Out of 12 crystals of space group R3, I looked for one with a formation energy of −0.43 eV/atom, within 0.09 eV/atom. Each candidate was calculated in turn using PBEsol in VASP 6.6.1. Values of the volume per atom from earlier calculations are available for all the candidates and are listed in the table.

| candidate | volume per atom (Å³) |
|---|---|
| Cd3Au9Sn2Pb | 20.94 |
| Ca3Ga3GeSn2H3 | 18.72 |
| LiCuBi2S6 | 21.01 |
| ScTiAlBiO6 | 11.34 |
| Al2Ga5BiO12 | 10.13 |
| Li7TaO6 | 9.18 |
| HfNiBi2O6 | 12.96 |
| GaAu4Sb | 19.03 |
| Sc2GaInSe6 | 23.60 |
| Hf3Si3N8 | 11.47 |
| Ga5InSb6 | 29.51 |
| ZnPbBi2O6 | 14.07 |

The choice of candidates was guided by earlier results for crystals of space group R3, in which a larger volume per atom is mostly accompanied by a higher formation energy.

The calculation for Cd3Au9Sn2Pb, the first candidate, gives −0.10 eV/atom. Since the result is too high, I moved to Ca3Ga3GeSn2H3, whose volume per atom is smaller at 18.72 Å³, and this gives −0.45 eV/atom. The result is within the tolerance of the target, which means this is the crystal being looked for. The search took two runs.